The search for a specified elastic constant C11 among crystals of space group P4/nmm

Which of 11 crystals of space group P4/nmm has an elastic constant C11 of 368.2 GPa, to within 7.0 GPa? To answer this, the elastic constant C11 is calculated for one candidate at a time, with PBEsol in the unnamed plane-wave code.

Each candidate's mean nearest-neighbour distance, known from earlier work of this kind, is given in the table that follows.

```
candidate  mean nearest-neighbour distance (Å)
LaNiBP                                   2.219
TiV2N                                    2.103
YScSb                                    3.052
ZrTiGe                                   2.624
NaAgTe                                   2.978
ThTeO                                    2.693
HfSiS                                    2.578
ScHfAl                                   2.921
BaZnPdSb2                                2.884
NaZnAs                                   2.726
V2Pd                                     2.552
```

The choice is guided by earlier results for crystals of space group P4/nmm, in which those with a larger mean nearest-neighbour distance mostly have a lower elastic constant C11.

The first candidate is NaZnAs, whose elastic constant C11 comes out as 100.7 GPa. The result is below the target. We therefore move to a smaller mean nearest-neighbour distance and take TiV2N (2.103 Å), which gives 365.4 GPa. This crystal meets the requirement, and the search is complete.